## Determination of the pressure at which Mn2Sb2O5 (P-3m1) attains a target volume per atom

The aim was to find the pressure at which the volume per atom of Mn2Sb2O5 (P-3m1) reached 13.3 Å³ within 0.1 Å³. This was determined from rev-vdW-DF2 calculations in VASP. The grid of settings comprised 0, 1.5, 3 and 4.5 GPa only.

The first run, at 0 GPa, gave 13.7 Å³. The run so far had given a value that was too high. The next setting, 3 GPa, was taken on the side indicated because pressure lowers the volume per atom. It yielded 13.1 Å³.

A straight line through the last two runs reached the target at about 2.0 GPa. The nearest available setting was 1.5 GPa, which gave 13.3 Å³. The value was within the tolerance, and the search was complete after three runs.